At which pressure does the lattice parameter a of InCu2Ag (F-43m) reach 6.234 Å, within 0.007 Å? Answered by PET-MAD-S 1.6 calculations in UPET. Settings other than 0, 2, 4, 6 and 8 GPa cannot be run.

Start at 0 GPa, giving 6.271 Å. The value is too high. Since pressure usually shortens the lattice parameters, the next setting is 2 GPa, which gives 6.234 Å. This is within tolerance, and the search ends after two runs.